Exercise: which of 8 crystals that contain tantalum has a maximum zone-centre phonon frequency without LO shift of 341 cm⁻¹, within 20 cm⁻¹? The maximum zone-centre phonon frequency without LO shift is calculated one candidate at a time with SevenNet-l3i5 in SevenNet 0.13.0.

The mean atomic mass is already known for each candidate:

| candidate | structure | mean atomic mass (u) |
|---|---|---|
| Hf2Ta3NbN6 | P-6m2 | 90 |
| Ta3NbAl4 | I4/mmm | 93 |
| HfTi3TaN5 | R3m | 57 |
| TaNb3O8 | Cmmm | 49 |
| TaNb5As2P4 | Imm2 | 77 |
| Ca2TaAlO6 | P4/mmm | 38 |
| TaVN2 | P-6m2 | 65 |
| Zr2Ta3NbN6 | P-6m2 | 75 |

In earlier results for crystals that contain tantalum, crystals with a higher mean atomic mass mostly have a lower maximum zone-centre phonon frequency without LO shift. This rule, which applies to crystals that contain tantalum, directs the search.

1. For TaNb3O8, the first candidate, the calculation gives 606 cm⁻¹.
2. The value exceeds the target, so the choice moves to a higher mean atomic mass. TaNb5As2P4 (77 u) gives 344 cm⁻¹.

The search therefore ends with this crystal.